Finding the share of Se replaced by Te that gives Sn4Se3S5 (R3m) its wanted maximum zone-centre vibration frequency

This search asks at which share of Se replaced by Te Sn4Se3S5 (R3m) reaches a maximum zone-centre vibration frequency of 286 cm⁻¹, within 1 cm⁻¹. The unnamed code with PBE supplies the values. Only the settings 0, 33.3, 66.7 and 100 % are available for a run, and the search stays within them.

The first run, at 66.7 %, gives 290 cm⁻¹.

This is too high, and a single run does not show which way to go. A second run at 0 % gives 297 cm⁻¹.

The direction is wrong, so we switch sides and calculate at 100 %. The result is 286 cm⁻¹.

The search ends here, since the result matches 286 cm⁻¹ within the tolerance.